Step by step: screening crystals that contain oxygen for their effective electron mass

Using PBE+D3(BJ) in VASP 6.6.1, we calculate the effective electron mass of one candidate at a time, looking among 16 crystals that contain oxygen for one that gives 0.53 mₑ within 0.02 mₑ. The geometry of each crystal comes from an earlier relaxation with PBEsol, a separate method. Before we start, it helps to look at the band gap of each candidate, which is known from earlier calculations.

| candidate | structure | band gap (eV) |
|---|---|---|
| InGaZnO4 | R3m | 1.3 |
| MgZn2CdO4 | R3m | 0.6 |
| KLaSn2O6 | P4/mmm | 1.5 |
| Mg2GeSnO6 | Cm | 0.4 |
| BaSn2PbO6 | Amm2 | 1.2 |
| Si2GeO6 | C222 | 4.6 |
| MgZnO2 | Cm | 2.0 |
| KCuH2O2 | Pm | 0.6 |
| Si3GeO8 | C2/m | 3.9 |
| ZnHgSeSO8 | Pm | 1.9 |
| SiGe3O8 | P2/m | 2.2 |
| La4AlGa3O12 | R-3 | 4.2 |
| K5AuI2O2 | Pbam | 2.1 |
| SiO2 | C2 | 5.7 |
| LiCd5O3F5 | R3m | 0.9 |
| ZnCdGeO4 | Imma | 0.7 |

A useful pattern from earlier results: among crystals that contain oxygen, a larger band gap mostly comes with a larger effective electron mass. We will use this as a guide. Starting with SiO2, we get an effective electron mass of 0.58 mₑ. Too high. The next candidate should have a smaller band gap, so we take Si2GeO6, at 4.6 eV, and get 0.54 mₑ. We are now close enough to the target of 0.53 mₑ, and this crystal is the one we wanted.